Calculations with HSE06@PBE in GPAW 26.7.0, made for one candidate at a time, are used to identify which of 13 crystals that contain fluorine has a band gap of 3.730 eV, within 0.200 eV. For the relaxation of the structures, which was done first, PBEsol was used. For all candidates, the mean atomic mass is known already, as listed here.

```
candidate,mean atomic mass (u)
ZnF2 (Pbcn),34.5
Li3Cl2F (I4/mmm),18.5
Na2ClF (R-3m),25.1
CsAgClF (P4/mmm),73.8
KCaF3 (cubic perovskite),27.2
Cs3RbF4 (Im-3m),70.0
Mg3Br4F2 (I4/mmm),47.8
LiPF6 (R-3),19.0
Rb2CaZnF6 (P4/mmm),39.0
Cs2SnF6 (Fm-3m),55.4
LuSF (R-3m),75.3
Mg3HgF8 (Pmmm),35.5
Mg2Hg2OF6 (Pmmn),52.7
```

Previous results show a trend within crystals that contain fluorine: a higher mean atomic mass mostly goes with a smaller band gap. The search uses this to choose.

For the first candidate, Li3Cl2F, the band gap comes out as 7.543 eV. This is too high, so a crystal with a higher mean atomic mass comes next: Mg2Hg2OF6, whose mean atomic mass is 52.7 u. It gives 3.625 eV. That crystal meets the target of 3.730 eV, and the search stops here.